Question: at which biaxial strain in the (001) plane does the density of CsGeI2Br (Pmmm) reach 4.66 g/cm³, within 0.01 g/cm³? Calculations with PBEsol in VASP 6.6.1 are used to find out. The available settings are -1.6, -0.8, 0, +0.8 and +1.6 %, and no others can be run.

Starting at -1.6 %, the calculation gives 4.87 g/cm³. Stretching a crystal usually lowers its density. With the value too high, that points to -0.8 % as the next setting. Result: 4.82 g/cm³.

A straight line through the last two runs reaches the target at about +1.76 %. The nearest available setting is +1.6 %, which gives 4.66 g/cm³. Result accepted: +1.6 % gives 4.66 g/cm³, close enough to 4.66 g/cm³, after three runs.